## The volume per atom of crystals of space group C2/m that contain oxygen compared with a target value

We look for a crystal with a volume per atom of 19.903 Å³, allowing 0.300 Å³, among 14 crystals of space group C2/m that contain oxygen. One candidate at a time is calculated with PBE in the unnamed plane-wave code. The following table gives the known mean atomic mass of every candidate.

```
candidate  mean atomic mass (u)
TiNbMo2O8                  38.4
MnCr2AuO4                  52.5
Cd2Sb2O7                   52.8
Na3WMo2O6                  45.1
KCrO2                      30.8
KZr2BiO6                   52.7
KHf2BiO6                   70.1
Zn6HgO7                    50.3
KTi2BiO6                   44.0
TlAu7O4                   137.3
Sc2O3                      27.6
MgGeO3                     29.0
LiInO                      45.9
NaCrO2                     26.7
```

For crystals of space group C2/m that contain oxygen, previous results suggest a simple guide: where the mean atomic mass is higher, the volume per atom is mostly larger as well. The candidates are picked with this in mind.

First calculated is MgGeO3, and the result is 11.306 Å³.

The result falls short, and the next choice is KHf2BiO6, whose mean atomic mass of 70.1 u is higher. It yields 18.599 Å³.

Because this is too low, we try TlAu7O4, which has a higher mean atomic mass (137.3 u), and obtain 19.751 Å³.

The search ends with this crystal, after three runs.